**Matching a wanted minimum direct gap within crystals that contain beryllium**

The minimum direct gap of 9 crystals that contain beryllium is to be calculated with WC in GPAW, one candidate at a time, until one meets 1.5 eV within 0.1 eV. All structures had previously been relaxed with PBEsol, a different method from the one used for the properties.

Each candidate's mean atomic mass, already known, appears in the table below.

| candidate | mean atomic mass (u) |
|---|---|
| BeCd2Te2Se (I-4m2) | 94.67 |
| CaBe2P2 (P-3m1) | 24.01 |
| CaBe2N2 (P-3m1) | 17.22 |
| CaBe2Sb2 (P-3m1) | 60.32 |
| CaBe2As2 (P-3m1) | 41.59 |
| ZnBe2Cd3Se6 (P1) | 74.54 |
| ZnBe2Cd3Te6 (P1) | 98.85 |
| Be2HgS3 (P3m1) | 52.47 |
| BeHgS2 (P-4m2) | 68.43 |

Previous results for crystals that contain beryllium suggest that their minimum direct gap mostly falls as the mean atomic mass rises, being smaller where the mean atomic mass is higher. This relation guided which candidates were tried. The first calculation, for BeHgS2, yields 1.1 eV. Since the result lies below the target, we turn to a crystal with a lower mean atomic mass, namely CaBe2As2 (41.59 u), which yields 1.3 eV. To raise the result, we choose a crystal with a lower mean atomic mass, CaBe2P2 at 24.01 u, which gives 1.4 eV. The search thus ends with this crystal as the one that was sought.